**Minimum direct gap across crystals that contain arsenic: a search for a target value**

We search among 10 crystals that contain arsenic for one with a minimum direct gap of 2.3 eV within 0.1 eV, computing one candidate at a time with RPBE in PySCF. The structures come from a prior relaxation with PBEsol.

The candidates and their known mean atomic mass are:

| candidate | structure | mean atomic mass (u) |
|---|---|---|
| AlIn2As3 | Cc | 80.23 |
| AlAs | zinc blende | 50.95 |
| RuAs2 | Pnnm | 83.64 |
| GaBAs2 | P-4m2 | 57.59 |
| Al3SbAs2 | P3m1 | 58.76 |
| In4AsP3 | R3m | 78.39 |
| AlInAsP | R3m | 61.92 |
| GaAs | zinc blende | 72.32 |
| Al4AsP3 | R3m | 34.47 |
| AlGaSbAs | P3m1 | 73.35 |

Among crystals that contain arsenic, a higher mean atomic mass has mostly gone together with a smaller minimum direct gap in earlier results, and the search makes use of this. For GaBAs2, the first candidate, we obtain a minimum direct gap of 0.7 eV. Too low. Next comes Al4AsP3, with a lower mean atomic mass of 34.47 u. We obtain 2.4 eV. This crystal matches the target of 2.3 eV, and the search stops after two runs.